## Selection of a crystal with a given minimum direct gap from crystals that contain tellurium

Among 9 crystals that contain tellurium, a crystal with a minimum direct gap of 1.385 eV (tolerance 0.030 eV) is sought. Each candidate is calculated separately with HSE12s in VASP. The geometries are those obtained from an earlier relaxation with r2SCAN+D3(BJ).

For guidance, the previously known mean atomic mass of each candidate is listed.

| candidate | mean atomic mass (u) |
|---|---|
| GaTe (C2/m) | 98.7 |
| In2TeSe (P-3m1) | 109.1 |
| As3PTe6 (Pm) | 102.1 |
| Al2TeSe (P-3m1) | 65.1 |
| SiTe2 (Ibam) | 94.4 |
| Ga2TeSe (P-3m1) | 86.5 |
| SiSbTe3 (R-3) | 106.5 |
| Te2C (rutile) | 89.1 |
| W2TeS3 (C2/m) | 98.6 |

The choice is guided by earlier results for crystals that contain tellurium: in these, the minimum direct gap is mostly smaller where the mean atomic mass is higher.

For Al2TeSe, the first crystal calculated, the minimum direct gap comes out as 2.210 eV. The value is too high. Ga2TeSe, with its higher mean atomic mass of 86.5 u, is calculated next and yields 1.385 eV. This is the crystal that was looked for. No further candidates are examined.